**Matching a set lattice parameter a among crystals of space group Pbam that contain cadmium**

The question is which of 10 crystals of space group Pbam that contain cadmium reaches a lattice parameter a of 7.71 Å, within 0.09 Å. Candidates are calculated one after another using PBE in VASP 6.6.1. The mean atomic mass is already known for every candidate and is listed below.

| candidate | mean atomic mass (u) |
|---|---|
| Dy2CdCo2 | 111 |
| Dy5Cd4Ni2 | 125 |
| Pr3Tm2Cd4Ni2 | 121 |
| Sc5Mn2Cd4 | 71 |
| HfCd2O4 | 67 |
| Lu5Cd4Ni2 | 131 |
| Cd2SiO4 | 45 |
| Ho3Tm2Cd4Fe2 | 127 |
| Cd2SnO4 | 58 |
| La2CdFe2 | 100 |

The choice follows earlier results for crystals of space group Pbam that contain cadmium: those with a higher mean atomic mass mostly have a larger lattice parameter a as well.

A first calculation for HfCd2O4 gives 5.57 Å. To raise the result, the next crystal has a higher mean atomic mass: Lu5Cd4Ni2, at 131 u. Its calculation gives 7.83 Å. A straight line through the last two results puts the target at a mean atomic mass of about 128 u. Of those left, Ho3Tm2Cd4Fe2 comes nearest (127 u) and gives 7.76 Å. Close enough to 7.71 Å, so this crystal is the one looked for.